Search for a specified formation energy in crystals of space group Imm2

Which of 16 crystals of space group Imm2 has a formation energy of −0.73 eV/atom, within 0.09 eV/atom? We answer this by calculating the formation energy of one candidate after another with PBE in Quantum ESPRESSO 7.5.

The mean atomic mass, known beforehand for all candidates, is given in the table below.

```
candidate    mean atomic mass (u)
CoIrRu                     117.41
Ga7Sb4P3                    76.29
TiTa2CrO8                   49.15
ZrAu2PbSe4                 126.03
Mg5TeSeS3                   42.43
Al3In2Sb4As                 87.25
GaIn4As5                    90.36
ZrHfTaNb2N5                 70.65
SiGe8C                      62.11
Y2AlIn2N5                   50.45
GaSbTeS2                    76.64
BaAl2SnO6                   40.60
ZrHfNbN3                    67.44
Ga5Sb4P                     86.66
ZrTiNbN3                    45.67
PdPtCl8                     58.51
```

Among crystals of space group Imm2, a higher mean atomic mass mostly goes with a higher formation energy, according to earlier results. The search uses this trend.

As the first candidate, Mg5TeSeS3 has a formation energy of −1.25 eV/atom.

Being below the target, the result calls for a higher mean atomic mass. The next candidate, PdPtCl8 at 58.51 u, gives −0.32 eV/atom.

From the last two results, a linear estimate suggests a mean atomic mass of about 51.42 u. Among the remaining crystals, Y2AlIn2N5 (50.45 u) is closest, and its value is −0.67 eV/atom.

This crystal meets the target, and no further candidates are examined.